Biaxial strain in the (0001) plane needed for a chosen volume per atom in Mn3Ni3AsP2 (P-6)

For Mn3Ni3AsP2 (P-6), I need the biaxial strain in the (0001) plane that brings the volume per atom to 11.794 Å³, within 0.030 Å³. The runs use SevenNet-0 in SevenNet. My choice is limited to -2.4, -1.2, 0, +1.2 and +2.4 %.

Starting point 0 %. Result: 11.941 Å³. Current result: too high. Because stretching a crystal usually gives it more volume, the next setting is -2.4 %. It gives 11.640 Å³. From a straight line through the last two runs: about -1.2 %. Next run at -1.2 %, the closest I can use. Result: 11.789 Å³. This is close enough to 11.794 Å³. The search ends after three runs.